The question is which biaxial strain in the (010) plane gives Al4SbAs3 (Cm) a volume per atom of 24.54 Å³, within 0.07 Å³. It is answered by calculations with SevenNet-0+D3(BJ), carried out in SevenNet. Calculations are available only at the following settings: 0, +1.5, +3 and +4.5 %.

Starting at 0 %, the result is 24.09 Å³.

Because stretching a crystal usually gives it more volume, a value that is too low points the search towards +1.5 %, where the result is 24.52 Å³.

This value is acceptable, being within the tolerance, and the search concludes with two runs in all.